## Matching a wanted elastic constant C12 within crystals with the wurtzite structure

This section looks for an elastic constant C12 of 45.0 GPa, within 3.0 GPa, among 9 crystals with the wurtzite structure. We compute the elastic constant C12 of each candidate separately, with PBEsol in the unnamed plane-wave code. The table below gives the formation energy of every candidate. These values come from earlier calculations.

```
candidate  formation energy (eV/atom)
AlP                             -0.58
CdO                             -1.02
SiGe                             0.03
AlAs                            -0.43
CdSe                            -0.57
GeSn                             0.04
AlN                             -1.47
CdTe                            -0.38
CdS                             -0.65
```

In earlier results for crystals with the wurtzite structure, the formation energy and the elastic constant C12 mostly move in opposite directions. A higher formation energy thus points to a lower elastic constant C12. This guides the choice.

We start with GeSn. The calculated elastic constant C12 is 34.8 GPa.

This lies below the target. We therefore try SiGe, whose formation energy is lower, at 0.03 eV/atom. Its result is 45.4 GPa.

This meets the target of 45.0 GPa, so the search ends here.